A target band gap among crystals that contain zinc

One candidate at a time, vdW-DF-cx calculations in SIESTA 5.4.2 give the band gap of 13 crystals that contain zinc, until one reaches 0.999 eV within 0.080 eV. Before these calculations, all structures had been relaxed with PBE.

The mean atomic mass of each candidate is already known and is listed below.

| candidate | mean atomic mass (u) |
|---|---|
| MgHfZn4 (Pmma) | 77.4 |
| ZnCu4 (P-6m2) | 63.9 |
| ZnFeSeS (Cm) | 58.1 |
| ZnCdSn2O6 (R3) | 51.1 |
| ZnSiN2 (Pna2_1) | 30.4 |
| ZnGaTlO4 (R3m) | 57.6 |
| MgZnIn4O8 (F-43m) | 48.4 |
| ZnIn4CdO8 (F-43m) | 54.6 |
| MgZn5O6 (R3) | 37.3 |
| ZnSnN2 (Pna2_1) | 53.0 |
| ZnBe3Te2S2 (R3m) | 51.5 |
| Mg4ZnS5 (C2/m) | 32.3 |
| Zn2CdHgS4 (P3m1) | 71.5 |

The choice of candidate follows a trend from earlier results for crystals that contain zinc: where the mean atomic mass is higher, the band gap is mostly smaller. Calculation of ZnSiN2 comes first and gives 3.336 eV. To lower the result, the search moves to a higher mean atomic mass, choosing ZnCu4 (63.9 u). Its result is 0.000 eV. Drawing a straight line through the last two results places the target near a mean atomic mass of 53.9 u. Next is ZnIn4CdO8 (54.6 u), which gives 0.943 eV. That is within the tolerance, which ends the search with this crystal.